For LiAl (Fd-3m), the question is at which strain along [110] under uniaxial stress the transverse strain reaches -0.247 %, within 0.040 %. Calculations with PBE+D3(BJ) in GPAW 26.7.0 answer it one run at a time. The calculations can only be carried out at a fixed set of settings, namely -2, -1, +1 and +2 %.

Starting at -1 %, the calculation returns 0.219 %. The value so far is too high. Since a crystal that is stretched in one direction usually shrinks across it, the next setting to try is +2 %, on the side this points to. It gives -0.447 %. The last two points, joined by a straight line, suggest about +1.1 %. So the next run is at +1 %, the nearest setting, with a result of -0.233 %. That result lies within the tolerance, and the search ends here, after three runs.

Taken together, the runs described above look like this, listed in the order they were performed.

| strain (%) | transverse strain (%) |
|---|---|
| -1 | 0.219 |
| 2 | -0.447 |
| 1 | -0.233 |